Locating the biaxial strain in the (100) plane at which SiO2 (I-42d) attains a given in-plane stress

At what biaxial strain in the (100) plane does the in-plane stress of SiO2 (I-42d) reach -1.568 GPa, within 0.200 GPa? We answer this with PBEsol calculations in VASP. Runs are limited to -2.4, -1.2, +1.2 and +2.4 %, and no intermediate settings are available.

The initial calculation at -2.4 % yields -2.255 GPa.

Physically, more stretching needs more tensile stress. As the value so far is too low, the next run was made with -1.2 %, which yields -1.138 GPa. The settings -2.4 % and -1.2 % are neighbours, and their results bracket the target of -1.568 GPa. Neither result is within the tolerance, so no setting satisfies the search. The best available is -1.2 %, which gives -1.138 GPa, while a linear estimate places the target at about -1.7 %.